Search among crystals that contain zinc for a target minimum optical phonon frequency

From a set of 11 crystals that contain zinc, a crystal with a minimum optical phonon frequency of 66.17 cm⁻¹, allowing a deviation of 1.00 cm⁻¹, is to be found. Each candidate is calculated individually in the unnamed plane-wave code at the r2SCAN level.

Values of mean nearest-neighbour distance from earlier calculations are given for each candidate in the following table.

| candidate | structure | mean nearest-neighbour distance (Å) |
|---|---|---|
| ZnBeSe2 | Pmc2_1 | 2.29 |
| ZnO | P4_2/mnm | 1.94 |
| Zn3CdSO3 | Pm | 2.03 |
| ZnAu2O4 | I4_1/amd | 1.96 |
| MgZnO2 | Pmc2_1 | 1.96 |
| Mg2Zn2SeS3 | P3m1 | 2.40 |
| MgZnTe2 | Pmc2_1 | 2.69 |
| ZnAlAsS | R3m | 2.36 |
| ZnCuS2 | P3m1 | 2.28 |
| Ti2ZnGeO6 | R3 | 1.92 |
| Zn2CdTe2Se | Cm | 2.56 |

In earlier results for crystals that contain zinc, the minimum optical phonon frequency is mostly lower when the mean nearest-neighbour distance is larger. The selection of candidates is based on this. As the first candidate, Zn3CdSO3 is calculated, and its minimum optical phonon frequency comes out as 43.61 cm⁻¹. This result is below the target, so a crystal with a smaller mean nearest-neighbour distance is taken next: Ti2ZnGeO6, whose mean nearest-neighbour distance is 1.92 Å. It gives 66.45 cm⁻¹. With this result inside the tolerance, the crystal is identified as the one sought, after two runs.